The volume per atom of LiTiSnBiO6 (R3) is to be brought to 12.41 Å³, within 0.01 Å³, by adjusting the strain along [11-20] under uniaxial stress. Each run is a PET-OMat-S calculation in UPET. The available runs are limited to the settings 0, +0.75, +1.5 and +2.25 %.

The first calculation, at 0 %, yields 12.36 Å³. Given that stretching a crystal usually gives it more volume, a value that is too low points towards +0.75 %. The run at that setting gives 12.41 Å³. The result meets the target within the tolerance, and the search stops here, after two runs.